Which of 10 crystals of space group Cmcm that contain tin has a Debye temperature of 307.2 K, within 10.0 K? The Debye temperature is calculated for one candidate at a time, with MACE-MPA-0 in MACE. The mean nearest-neighbour distance of every candidate is known from earlier calculations. Here they are.

```
candidate,mean nearest-neighbour distance (Å)
BaZr2SnO6,2.223
ZrSn2,2.980
SnSbClO2,2.410
LaSn4,3.184
CdSn2O5,2.071
NiCu2Sn,2.583
Al2SnO5,1.897
WSiSn,2.687
Na2SnO3,2.089
Li4SnO4,1.977
```

Among crystals of space group Cmcm that contain tin, earlier results link mean nearest-neighbour distance and Debye temperature. A larger mean nearest-neighbour distance mostly means a lower Debye temperature. We pick candidates on that basis. First candidate: LaSn4. Result: 181.6 K. That is too low. So a crystal with a smaller mean nearest-neighbour distance is next: NiCu2Sn, with 2.583 Å. It gives 304.4 K. So this is the crystal we wanted. It meets 307.2 K.